We calculate the substitution energy of 9 iodine-doped crystals that contain selenium one by one with PET-MAD-S 1.6+D3(BJ) in UPET until one reaches 0.76 eV within 0.03 eV.

The table below collects the distance to the site's neighbours of every candidate from earlier calculations.

```
candidate    crystal structure                                                             defect  mean distance to neighbours (Å)
Sb2Se3                    Pnma                                          I-doped, cell of 40 atoms                            3.167
W4TeSe6S                  P3m1                                          I-doped, cell of 48 atoms                            2.728
ZnSe                     I-4m2   I-doped, −1% biaxial strain in the (001) plane, cell of 32 atoms                            2.748
Ga2TeSe                    R3m  I-doped, −1% biaxial strain in the (0001) plane, cell of 28 atoms                            2.773
GeSeS                     P3m1                                          I-doped, cell of 27 atoms                            2.912
SnSe2                CdI2 type                                          I-doped, cell of 27 atoms                            3.045
BiSb3Te5Se                 R3m                                          I-doped, cell of 40 atoms                            3.217
Sn3Se4S2                    Cm                                          I-doped, cell of 27 atoms                            3.044
Mo4Te3Se2S3                 Cm                                          I-doped, cell of 24 atoms                            2.772
```

The choice follows a trend from earlier results for iodine-doped crystals that contain selenium: where the distance to the site's neighbours is larger, the substitution energy is mostly lower. For the first candidate, I-doped GeSeS, the calculation yields 0.01 eV. Since the result is too low, the next candidate has a smaller distance to the site's neighbours. We choose I-doped W4TeSe6S (2.728 Å) and obtain 0.78 eV. The result matches the target within the tolerance, which identifies this crystal as the one sought.